At which biaxial strain in the (0001) plane does the volume per atom of WMoS4 (P-6m2) reach 16.759 Å³, within 0.060 Å³? Runs with PET-OMAD-S+D3(BJ) in UPET answer this. Runs are restricted to -3, -1.5, 0 and +1.5 %, and the search is confined to these settings.

At 0 %, the first calculation gives 16.400 Å³. It is known that stretching a crystal usually gives it more volume. Because the current value is too low, the next run used +1.5 % and obtained 16.798 Å³. This is within the tolerance. The search is complete after two runs. Between the runs, interpolation puts exactly 16.759 Å³ at about +1.35 %.